**The pressure at which HfWTeS3 (P3m1) reaches a given lattice parameter a**

To find the pressure at which HfWTeS3 (P3m1) has a lattice parameter a of 3.4691 Å (within 0.0020 Å), calculations were run with r2SCAN+D3(BJ) using VASP. The data set contains runs for 0, 0.5, 1, 1.5 and 2 GPa, and for no other settings.

The first setting tried is 0 GPa, and the result is 3.4865 Å. At this point the value is too high. The search continues on the side given by the fact that pressure usually shortens the lattice parameters, which leads to 0.5 GPa and a result of 3.4782 Å. From a straight line through the last two points, the target lies at about 1.05 GPa. The run at 1 GPa, which is closest to that, gives 3.4704 Å. This is within the tolerance, and the search ends after three runs.